We seek the pressure at which Ga2InBN4 (Cm) has a lattice parameter a of 11.44 Å, to within 0.01 Å. The answer comes from PBEsol calculations run in SIESTA 5.4.2. Runs can be carried out at 0, 5, 10 and 20 GPa, and at no other setting.

A first run at 0 GPa gives 11.53 Å. The value so far is too high. It is known that pressure usually shortens the lattice parameters. The next run therefore uses 5 GPa, which gives 11.44 Å. This result is within the tolerance. No further run is needed.